**Searching among films with (11-20) faces for a chosen surface energy**

This section asks which of 9 films with (11-20) faces reaches a surface energy of 2.4 J/m², to within 0.1 J/m². Candidates are calculated one by one with PBEsol in the unnamed plane-wave code.

The mean nearest-neighbour distance of each candidate is known from earlier calculations. The following table lists these values.

```
candidate          crystal structure    film  mean nearest-neighbour distance (Å)
SnPb4Se5(11-20)                 R-3m   4.3 Å                                 2.79
CoCu(11-20)                  WC type   6.1 Å                                 2.36
SrMg2As2(11-20)                P-3m1  17.6 Å                                 2.74
ZnCdTe2(11-20)                  P3m1  11.0 Å                                 2.65
MgTe(11-20)                NiAs type  12.5 Å                                 2.86
CoPt(11-20)                  WC type   5.4 Å                                 2.44
Ga4BSb2As3(11-20)                R3m   8.0 Å                                 2.38
BaHfAs2(11-20)                  R-3m   6.0 Å                                 2.77
KBiS2(11-20)                    R-3m  10.2 Å                                 2.80
```

Within films with (11-20) faces, earlier results show a trend. Those whose mean nearest-neighbour distance is larger mostly have a surface energy that is lower. This trend guides which candidate is taken next.

Beginning with MgTe(11-20), the calculated surface energy is 0.5 J/m².

A result that is too low calls for a smaller mean nearest-neighbour distance. The candidate CoPt(11-20) has 2.44 Å. It yields 2.4 J/m².

This value is within the tolerance. The search thus ends after two runs with this crystal.